Among 15 crystals of space group I4/m that contain oxygen, one with a density of 5.762 g/cm³, within 0.200 g/cm³, is sought. Calculations use PBE in CP2K 2026.2, one candidate per run. The table below gives the mean atomic mass of every candidate, which is known beforehand.

| candidate | mean atomic mass (u) |
|---|---|
| Sr2HfSnO6 | 56.84 |
| Sr2NbBiO6 | 57.31 |
| Li4NbO4 | 20.52 |
| MgMoPb2O6 | 63.06 |
| HfPbO3 | 86.74 |
| Sr2ZrPbO6 | 56.97 |
| Ca2HfPbO6 | 56.18 |
| Sr2MgWO6 | 47.94 |
| Li4WO4 | 30.62 |
| Ca2ScNbO6 | 31.40 |
| ZrSnPb2O6 | 72.03 |
| Sr2ZrSnO6 | 48.12 |
| Sr2HfTiO6 | 49.76 |
| Sr2TiRuO6 | 42.02 |
| Sr2RuSnO6 | 49.10 |

Among crystals of space group I4/m that contain oxygen, mean atomic mass and density mostly rise together in earlier results: a higher mean atomic mass goes with a higher density. The search uses this.

The search starts with Li4NbO4, which gives 3.081 g/cm³.

Since the value falls short of the target, Sr2HfTiO6 is chosen next for its higher mean atomic mass of 49.76 u. Result: 6.320 g/cm³.

By a linear estimate from the last two results, the target lies at a mean atomic mass near 44.72 u. Sr2TiRuO6, at 42.02 u, is the closest remaining candidate and gives 5.640 g/cm³.

This crystal satisfies the requirement, so no further candidates are checked. Total: three runs.